This search concerned the uniaxial strain along z needed for TiO2 (rutile) to reach an energy above the undeformed crystal of 5.2 meV/atom, within 0.7 meV/atom. The energy above the undeformed crystal was calculated with PBEsol, using the unnamed code. Runs could be performed only at +0.6, +1.2, +1.8, +2.4 and +3 %.

A first run was made at +2.4 % and gave 8.9 meV/atom. At this stage the result was too high. It is known that the energy rises as the crystal is deformed further, so the search moved to +1.2 %. There the value was 2.3 meV/atom. With the target between the results at +1.2 % and +2.4 %, the next run was placed at +1.8 % and gave 5.0 meV/atom. That value was close enough to 5.2 meV/atom, and no further runs were made. In total the search took three runs.